The candidates are 12 crystals that contain germanium. The goal is a formation energy of -0.400 eV/atom, within 0.070 eV/atom. Each candidate is calculated separately with PBE in Quantum ESPRESSO.

For each candidate, the volume per atom is already known from earlier calculations. The table shows these values.

| candidate | structure | volume per atom (Å³) |
|---|---|---|
| SiGe2SnO8 | Pmmm | 10.04 |
| TiNiSiGe | Pmn2_1 | 13.97 |
| Sc5Ge3 | P6_3/mcm | 20.30 |
| Ge2SeS | R-3m | 21.35 |
| Ni4SiGe | Pmmn | 11.48 |
| Ni3PdGe4 | Pm | 14.44 |
| Au7SiGe | P3m1 | 17.99 |
| GePb3C2 | Pm | 23.53 |
| SiGe2SnS5 | Cm | 22.45 |
| GeO2 | Pa-3 | 9.02 |
| GeO2 | P6_422 | 16.86 |
| TaSiGeC | R3m | 16.97 |

Earlier results cover crystals that contain germanium. They show that a larger volume per atom mostly comes with a higher formation energy. The workflow uses this to pick candidates.

The search begins with Au7SiGe, which gives a formation energy of 0.088 eV/atom. The result lies above the target. The search moves to a smaller volume per atom. The next candidate is Ni3PdGe4, with 14.44 Å³. It yields -0.321 eV/atom. The linear estimate through the last two points is a volume per atom of about 13.75 Å³. No remaining candidate matches it exactly. TiNiSiGe is nearest, at 13.97 Å³, and gives -0.401 eV/atom. This is the crystal the search was looking for. It was found after three runs.